The Young's modulus of crystals of space group P1 and the selection of a candidate

This section seeks, among 13 crystals of space group P1, one whose Young's modulus is 248.79 GPa within 9.00 GPa. Each candidate is calculated in turn with PET-MAD-S 1.6 in UPET 0.3.1.

Values of the mean nearest-neighbour distance, known from earlier calculations, are collected below for all candidates.

| candidate | mean nearest-neighbour distance (Å) |
|---|---|
| Zn2Cd3HgTe6 | 2.7111 |
| CuAsN2 | 1.8281 |
| Zn2Ge2SbAsP2 | 2.4000 |
| W2MoSi5Ge | 2.5559 |
| Zn2Si2SbAsP2 | 2.3444 |
| Zn2Sn2SbAsP2 | 2.4619 |
| Si10Ge5Pb | 2.3835 |
| TaNbN | 2.1529 |
| ZrHf3SiCN2 | 2.1965 |
| Zn2Pb2SbAsP2 | 2.4803 |
| Li2ZnGeTe2Se2 | 2.4906 |
| Zn4Si2GeSnN8 | 1.8536 |
| Si4Ge4SnPb3 | 2.4952 |

The choice of the next candidate draws on earlier results for crystals of space group P1: there, a larger mean nearest-neighbour distance mostly accompanies a lower Young's modulus.

1. The first candidate is Li2ZnGeTe2Se2, with a Young's modulus of 39.02 GPa.
2. With the value too low, Zn4Si2GeSnN8 follows, having a smaller mean nearest-neighbour distance of 1.8536 Å. It gives 254.86 GPa.

The tolerance is satisfied, which identifies this crystal as the one the search was looking for.